Exercise: setting the pressure of CsPbCl3 (cubic perovskite) by changing the isotropic strain

The goal is to find the isotropic strain that brings the pressure of CsPbCl3 (cubic perovskite) to -1.81 GPa, with a tolerance of 0.08 GPa. Each run is an LDA calculation in the unnamed plane-wave code. You can only run the calculation at the following settings: +0.6, +1.2, +1.8, +2.4 and +3 %.

We start at +0.6 % and get -0.51 GPa. At this point the result is too high, and compressing the lattice raises the pressure. The search therefore continues with +1.2 %, which yields -0.97 GPa.

A linear estimate based on the last two runs points to about +2.30 %. We take the nearest available setting, +2.4 %, which gives -1.78 GPa. This lies within the tolerance of the target, so no further runs are needed.